The aim is to find the pressure at which NiPtSi2 (Pmn2_1) has a mean nearest-neighbour distance of 2.371 Å, to within 0.002 Å. The runs use PBE in SIESTA 5.4.2. The settings available for the runs are 0, 3, 6, 9 and 12 GPa, and no others.

The first run, at 6 GPa, gives 2.349 Å.

The value so far is too low. Since pressure usually brings the atoms closer together, we move to 0 GPa, which gives 2.371 Å.

The value lies within the tolerance of the target, so no further runs are needed.